### Screening gallium-doped crystals for a target substitution energy

The question was which of 9 gallium-doped crystals had a substitution energy of 2.87 eV, within 0.09 eV. I calculated the substitution energy for one candidate at a time with PBEsol in VASP.

I started from the distance to the site's neighbours values that earlier calculations had produced for the candidates:

```
candidate    crystal structure                      defect  mean distance to neighbours (Å)
V3Al3N8                     R3  Ga-doped, cell of 28 atoms                             1.92
AlBSb2                     R3m  Ga-doped, cell of 28 atoms                             2.57
In3SbAs2                    Cm  Ga-doped, cell of 24 atoms                             2.58
ScAlO3                     R32  Ga-doped, cell of 40 atoms                             2.02
HfSnS4                    Imma  Ga-doped, cell of 24 atoms                             2.50
Ti3Co3Si2Ge                P-6  Ga-doped, cell of 27 atoms                             2.51
AlSb               zinc blende  Ga-doped, cell of 32 atoms                             2.66
MgSc6CdC2                Fm-3m  Ga-doped, cell of 40 atoms                             3.13
CdSnO3                    Pnma  Ga-doped, cell of 40 atoms                             2.47
```

For gallium-doped crystals, a larger distance to the site's neighbours had mostly gone with a lower substitution energy in earlier results. I chose candidates with that in mind.

The first candidate was Ga-doped Ti3Co3Si2Ge, and its substitution energy came out as 1.28 eV. Too low, so I moved to a smaller distance to the site's neighbours and tried Ga-doped ScAlO3, whose distance to the site's neighbours is 2.02 Å. The result was 2.85 eV. The result was within the tolerance, so the search among the crystals ended here after two runs.